Goal: find a crystal among 14 crystals of space group P-4m2 with a volume per atom of 10.6 Å³ ± 0.5 Å³. Each candidate gets its own PET-OMAD-S run in UPET 0.3.1. For reference, the mean atomic mass of each candidate, known beforehand:

```
candidate    mean atomic mass (u)
Pb2TeSe                       155
ZrSnSe4                        88
Cd4Se3S                        90
Si5Ge3                         45
Si5Sn3                         62
Ti2CuSb3                       87
GaAlN2                         31
CdGeAs2                        84
Na2MgZnAs2                     48
Sc2ZnCuSi4                     41
Ge3Sn                          84
GeSn2C                         81
LuAlCdC2                       68
LiIn3As2Se2                    82
```

Guide for the choice: in earlier results for crystals of space group P-4m2, those with a higher mean atomic mass mostly also have a larger volume per atom.

1. Sc2ZnCuSi4 goes first and comes out at 15.2 Å³.
2. The result is above the target, so the next candidate should have a lower mean atomic mass. GaAlN2 has 31 u and comes out at 10.9 Å³.

That matches the target of 10.6 Å³, and the search is done after two runs.